Finding the biaxial strain in the (0001) plane that gives MoS2 (P6_3/mmc) a chosen density

The biaxial strain in the (0001) plane is adjusted until the density of MoS2 (P6_3/mmc) lies within 0.02 g/cm³ of 5.53 g/cm³. Each run uses PBE+D3(BJ) as implemented in VASP. Only the settings -4.5, -3, -1.5 and 0 % are accessible in the calculations.

Starting at 0 %, the calculation returns 5.13 g/cm³. It is known that stretching a crystal usually lowers its density. With the current value too low, this fixes the side on which the next setting lies. The run at -3 % gave 5.40 g/cm³. The last two runs suggest, by a linear estimate, a setting of about -4.4 %. The closest available one is -4.5 %. It gives 5.54 g/cm³. This value is within the tolerance. The search ends after three runs.